**Pressure required for a given minimum direct gap of GaB3N4 (Imm2)**

Calculations with rev-vdW-DF2 in VASP are used to find the pressure that brings the minimum direct gap of GaB3N4 (Imm2) to 2.010 eV within 0.010 eV. Calculations are available only at the following settings: 0, 2, 4, 6 and 8 GPa.

An initial run is made at 0 GPa and gives 2.152 eV. With the first run at the limit of the range giving too high a value, the remaining settings all lie on one side of it. Of these, 4 GPa is taken next. The result is 2.015 eV. The result agrees with the target of 2.010 eV within the tolerance, so no further runs are needed.